Problem: for CsPbBr3 (Pnma), which share of Br replaced by Cl brings the band gap to 4.964 eV within 0.030 eV? Each trial is an r2SCAN0 calculation in VASP. The structures had been relaxed beforehand with a different method, PBEsol. Runs are possible only at 0, 8.3, 66.7, 91.7 and 100 %.

The first run, at 100 %, gives 5.197 eV. Too high already at the end setting: this leaves only the settings on one side. Trying 66.7 % next gives 4.959 eV. The result meets the target 4.964 eV within the tolerance, so no further run is needed.